The band gap is to be 1.1 eV, within 0.1 eV, for one of 10 crystals that contain phosphorus. Candidates are calculated singly with LDA (VWN), using FLEUR. Structural relaxation had been carried out beforehand with PBEsol. Known values of mean atomic mass for the candidates:

```
candidate	structure	mean atomic mass (u)
Ga2AsP	R3m	61.3
Ga3AsP2	P3m1	57.7
Nb4P2O	P-6m2	64.2
AlGa3P2N2	P3m1	40.8
Al3GaAs2P2	Pm	45.3
GaInSbP	P3m1	84.3
Na9Sb2P	Immm	40.1
GdP	rock salt	94.1
ZnGeAsP	I2_12_12_1	61.0
LiLaSnP2	Pmmm	65.3
```

For crystals that contain phosphorus, earlier results show the band gap is mostly smaller where the mean atomic mass is higher. That points the way.

We begin with Ga2AsP, which gives 0.8 eV.

Too low, so Al3GaAs2P2 is tried next, with its lower mean atomic mass of 45.3 u. Result: 1.1 eV.

We have found the crystal matching 1.1 eV, after two runs.